Finding the strain along [100] under uniaxial stress that gives HfTiNb2O8 (Pm) a chosen uniaxial stress

The aim is to find the strain along [100] under uniaxial stress at which the uniaxial stress of HfTiNb2O8 (Pm) reaches −2.154 GPa, within 0.200 GPa. Calculations with SevenNet-0 in SevenNet answer this. Only the settings -2.4, -1.2, +1.2 and +2.4 % are accessible in the calculations.

A first calculation is made at −1.2 %. It yields −1.123 GPa. The last result was too high. The correction follows from the fact that more stretching needs more tensile stress. The next run was made at −2.4 %. This gave −2.131 GPa. With this result, the target of −2.154 GPa is met within the tolerance. The search is complete.